For Ta3Al5 (Pmmm), the mean nearest-neighbour distance is to be brought to 2.727 Å within 0.001 Å by choosing the shear strain between [010] and [100]. Runs use PET-OMAD-S in UPET. No setting other than 0, +1.8, +3.6 and +5.4 % can be run.

At +5.4 %, the first calculation gives 2.708 Å.

Since the first run sat at the edge of the available settings and its value was too low, the remaining settings all lie on one side. Of these, +1.8 % is tried next and gives 2.727 Å. That is within the tolerance, so the search ends here.